Question: at what strain along [001] under uniaxial stress is the minimum optical phonon frequency of AgMo (Cmmm) equal to 69 cm⁻¹, within 2 cm⁻¹? Method: PET-OMAD-S calculations with UPET. The choice is limited to -1, 0, +1 and +2 %, the only settings at which runs can be made.

A first run at +2 % gives 38 cm⁻¹.

The first result, taken at an end of the range, was too low. That leaves settings on one side only, so we go on with +1 %, which yields 49 cm⁻¹.

A linear estimate from the last two runs points to about -0.8 %, so we run at -1 %, the closest setting, and get 69 cm⁻¹.

The search is done: -1 % gives 69 cm⁻¹, close enough to 69 cm⁻¹. It took three runs.